I sought the share of Ni replaced by Co at which the net spin moment per atom of FeNi6Pt (Fm-3m) comes to 1.265 μB with a tolerance of 0.040 μB, running PBEsol calculations in VASP 6.6.1 at several settings. The available data are limited to the settings 0, 16.7, 50, 83.3 and 100 %.

The run at 0 %, with which I began, gives 0.862 μB. I began at one end of the range of settings, and the result there was too low. All remaining candidates lie on the opposite side, so the second run uses 16.7 %. It gives 0.991 μB.

From the last two runs, a linear estimate puts the target at roughly 52 %. At 50 %, the nearest available setting, the result is 1.242 μB. The result falls within the tolerance, and three runs were enough to reach it.